Calculations with PBEsol in VASP were used to determine at which biaxial strain in the (001) plane the in-plane stress of PaInRu2 (Heusler) came to -0.699 GPa, within 0.200 GPa. Runs were possible at -1.6, -0.8, +0.8 and +1.6 % and at no intermediate or further settings.

The first run, at -0.8 %, gave -0.209 GPa.

The result up to this point had been too high. As more stretching needs more tensile stress, -1.6 % lay on the side that should correct this, and it gave -0.748 GPa. The result lay within the tolerance of the target, so the search for -0.699 GPa was complete after two runs.